The question is at which biaxial strain in the (001) plane the minimum direct gap of ZrO2 (P4_2/nmc) reaches 4.231 eV, within 0.030 eV. This is answered by calculations with PBE in FLEUR MaX-R8.1. The available settings are limited to -1.5, 0, +1.5 and +3 %.

The initial run was done at 0 % and yields 4.118 eV.
The value is below the target. Since a single run does not show which way to go, a second one was made at +3 %, giving 3.563 eV.
The last step went the wrong way, so −1.5 %, on the other side, is tried next. It gives 4.220 eV.
With this, the tolerance is satisfied and the search was stopped.

A summary of all runs, in the order of execution, is given here.

```
strain (%)  minimum direct gap (eV)
0                             4.118
3                             3.563
−1.5                          4.220
```